### Shear modulus of Fe (fcc) as a function of share of Fe replaced by Mn

The goal is the share of Fe replaced by Mn at which Fe (fcc) has a shear modulus of 195 GPa, to within 6 GPa. Runs use PET-OMAD-S in UPET. Settings available for runs: 0, 25, 50, 75 and 100 %. Intermediate values are not covered.

At 75 %, the calculation gives 124 GPa. That is too low, and one run does not show which way to go, so a second run is made at 25 %. It gives 179 GPa. A linear estimate from the last two points puts the target near 10 %. We run at 0 %, the closest setting, and get 198 GPa. This matches the target of 195 GPa within tolerance. The search stops after three runs.

The following table gives every run from this page in the order it was made.

| share replaced (%) | shear modulus (GPa) |
|---|---|
| 75 | 124 |
| 25 | 179 |
| 0 | 198 |